Calculations with PBE in SIESTA 5.4.2 were used to establish at which pressure the lattice parameter a of Sr4ScNbSe8 (C2/m) comes to 16.4124 Å, with a tolerance of 0.0400 Å. Runs can be carried out at 0, 2, 4 and 6 GPa and at no other settings.

The first run, at 0 GPa, gave 16.5279 Å. As the result is too high and pressure usually shortens the lattice parameters, the search was moved accordingly. With 2 GPa, 16.3070 Å was obtained. Neither 0 GPa nor 2 GPa gives a result within the tolerance of the target, although 16.4124 Å lies between the two. No further settings are available between them. The best result is 16.3070 Å, obtained with 2 GPa, and the target corresponds to about 1.0 GPa on a straight line between the two results.